The density of states near the Fermi level of 10 crystals of space group I-4 that contain oxygen is calculated one by one with PBEsol (VASP) until one reaches 0.241 states/eV per atom within 0.010 states/eV per atom.

Mean nearest-neighbour distance for each candidate, from earlier calculations:

```
candidate   mean nearest-neighbour distance (Å)
SrCaHfRuO6                               2.0884
Na4VO4                                   1.9773
Li4VO4                                   1.8242
SrCaHfIrO6                               2.1012
SrCaHfTaO6                               2.1233
MgCu4O5                                  1.9277
InCu2BO4                                 1.7072
VCu4O4                                   1.8752
SrCaHfNbO6                               2.1240
AgPbBO4                                  1.6818
```

For crystals of space group I-4 that contain oxygen, earlier results give a trend: where the mean nearest-neighbour distance is larger, the density of states near the Fermi level is mostly lower. The choice of candidates follows this.

Start with SrCaHfRuO6: 0.279 states/eV per atom.

Above target, so larger mean nearest-neighbour distance next: SrCaHfTaO6, mean nearest-neighbour distance 2.1233 Å, gives 0.238 states/eV per atom.

This crystal fits. No further candidates checked.